Finding the biaxial strain in the (001) plane that gives a target density for ZrHfO4 (Pc)

For ZrHfO4 (Pc), I searched for the biaxial strain in the (001) plane that gives a density of 8.264 g/cm³ within 0.010 g/cm³, using PBE in VASP. The setting can only take the values -2.4, -1.6, -0.8 and 0 %.

At 0 % the result is 8.082 g/cm³.

The last value is too low, and stretching a crystal usually lowers its density. The next setting is therefore -1.6 %, with a result of 8.259 g/cm³. That is within the tolerance of the target, so the search stops here after two runs.